**Crystals of two elements: search by shear modulus**

Among 10 crystals of two elements, one with a shear modulus of 17.40 GPa (tolerance 2.00 GPa) is wanted. Candidates are calculated singly with PET-OMat-S in UPET. The table lists the volume per atom of each candidate, taken from earlier calculations.

```
candidate     structure  volume per atom (Å³)
SnO2           fluorite                 11.38
Nb3Al5             Pmmm                 16.51
Ni3Sb4             C2/m                 18.89
HfPd          CsCl type                 18.34
HgPt             P4/mmm                 18.16
ScRh          CsCl type                 16.88
CdTe           wurtzite                 36.37
Al2Ru      antifluorite                 16.78
MgSe        zinc blende                 26.99
Al3Cu        Cu3Au type                 15.04
```

Earlier results for crystals of two elements show that those with a larger volume per atom mostly have a lower shear modulus. This guides the choice of the next candidate. Starting with Al2Ru, we obtain a shear modulus of 34.79 GPa. Above the target, so the search turns to a larger volume per atom. MgSe, at 26.99 Å³, yields 15.52 GPa. This crystal matches the target of 17.40 GPa, and the search ends after two runs.